Among 12 crystals that contain yttrium, one with an effective electron mass of 0.7 mₑ, within 0.1 mₑ, was sought. Candidates were calculated one after another with PBE in FLEUR MaX-R8.1.

For reference, the candidates' band gaps from earlier calculations were as follows.

```
candidate	structure	band gap (eV)
YAlN2	P4/mmm	0.312
Y4AlGaN6	P-3m1	0.735
YScAlInO6	R3	3.739
YSc2InN4	P4mm	0.444
YScAlGaN4	P2/m	0.737
Na2YAuF6	Fm-3m	0.797
YAl4N5	Immm	1.594
Y2MgTe4	P-6m2	1.092
YScGaN3	P3m1	0.856
YGaN2	P-4m2	0.401
La2LuYO6	P3m1	4.046
YH2Cl	P6/mmm	0.306
```

Earlier results for crystals that contain yttrium showed that those with a larger band gap mostly had a larger effective electron mass. This trend guided the choice of candidates. For Y2MgTe4, the first candidate, the result was 1.0 mₑ. Since the value exceeded the target, YH2Cl was chosen for its smaller band gap of 0.306 eV. Its result was 0.7 mₑ. This crystal met the target, so the search stopped here.